# Searching crystals of space group C2/m for a given band gap

Out of 10 crystals of space group C2/m, which one has a band gap of 0.9 eV, to within 0.2 eV? I calculated the candidates one by one with PBEsol in the unnamed plane-wave code.

The table below lists the mean nearest-neighbour distance of each candidate, as known from earlier calculations.

| candidate | mean nearest-neighbour distance (Å) |
|---|---|
| Mg2Ge3 | 2.8610 |
| Mg2C3 | 1.6905 |
| In2O3 | 2.0878 |
| Hf2Ta3 | 2.8536 |
| Y2ScAlO6 | 1.9810 |
| Ge | 2.4414 |
| La2ScGaO6 | 2.0663 |
| Lu2ScAlO6 | 1.9718 |
| ScAlGa2O6 | 1.8552 |
| Al2O3 | 1.7913 |

Earlier results show that, for crystals of space group C2/m, those with a larger mean nearest-neighbour distance mostly have a smaller band gap. The choice of candidates follows this. For the first calculation I took Hf2Ta3. The result is 0.0 eV. That falls short, so the next candidate is Ge, with a smaller mean nearest-neighbour distance of 2.4414 Å. Its result is 0.0 eV. That is too low, so the next candidate should have a smaller mean nearest-neighbour distance: In2O3, with 2.0878 Å. It gives 0.9 eV. So this is the one, and the search ends after three runs.